Finding the share of Mg replaced by Cu that gives MgO (rock salt) a chosen density

At what share of Mg replaced by Cu does the density of MgO (rock salt) reach 4.60 g/cm³, within 0.20 g/cm³? We answer this with calculations using r2SCAN in VASP 6.6.1. Only the following settings are available for runs: 0, 25, 50, 75 and 100 %.

Starting at 50 %, we find 5.41 g/cm³. The first value lies above the target. To learn which way to move, we add a run at 75 %, giving 6.29 g/cm³. A straight line through the last two runs reaches the target at about 27 %. The nearest available setting is 25 %, which gives 4.52 g/cm³. This result is close enough to the target of 4.60 g/cm³, and we stop here after three runs.